# Finding the biaxial strain in the (10-10) plane that gives Ga2InAs3 (P3m1) a chosen density

Calculations with vdW-DF-C09 in SIESTA seek the biaxial strain in the (10-10) plane at which the density of Ga2InAs3 (P3m1) equals 5.32 g/cm³, within 0.01 g/cm³. Runs can be made at -0.8, 0, +0.8 and +1.6 % only.

The search starts at +0.8 %. This gives 5.21 g/cm³. The last result was too low. In general, stretching a crystal usually lowers its density. This led to 0 % as the next setting, with a result of 5.27 g/cm³.

A linear estimate from the last two runs puts the target near -0.67 %. The closest setting is -0.8 %, which gives 5.32 g/cm³. The result lies within the tolerance. No further runs were needed.

The table below lists all runs described above, in the order in which they were made.

| strain (%) | density (g/cm³) |
|---|---|
| 0.8 | 5.21 |
| 0 | 5.27 |
| -0.8 | 5.32 |